### Search of crystals of four elements for a specified value of mean nearest-neighbour distance

The aim is to identify which of 11 crystals of four elements has a mean nearest-neighbour distance of 2.02 Å, within 0.03 Å. The mean nearest-neighbour distance is calculated for one candidate at a time, using SevenNet-l3i5+D3(BJ) in SevenNet.

For all candidates, the mean atomic mass is available in advance. The values are as follows.

```
candidate           mean atomic mass (u)
Ba3HfTi2O9 (Amm2)                   55.3
GaIn3Te2Se2 (Cm)                   103.4
BiSb3Te4Se2 (Pm)                   124.3
GeSnBi2O7 (Imma)                    65.6
BaCaZr2O6 (P4/mmm)                  45.6
Li2SbOF5 (P3_1)                     27.4
TaNbBi2O8 (P2/c)                    68.3
Ba2LaNbO6 (C2/m)                    60.2
Y2AlGaO6 (Cm)                       37.1
ScInCu2O4 (P-3m1)                   43.9
ScTaPb2O6 (Amm2)                    73.6
```

In earlier results for crystals of four elements, those with a higher mean atomic mass have mostly shown a larger mean nearest-neighbour distance. The search makes use of this relation when selecting candidates.

GaIn3Te2Se2 is taken as the first candidate. The calculated mean nearest-neighbour distance is 2.65 Å. The value lies above the target. The search therefore moves to BaCaZr2O6, whose mean atomic mass of 45.6 u is lower, and obtains 2.25 Å. Being above the target, this result points to a crystal with a lower mean atomic mass. Li2SbOF5, whose mean atomic mass is 27.4 u, gives 1.93 Å. A straight line through the last two results places the target at a mean atomic mass of about 32.5 u. Of the remaining candidates, Y2AlGaO6 comes closest, at 37.1 u, and gives 2.00 Å. This is the crystal that was sought, and the search concludes here.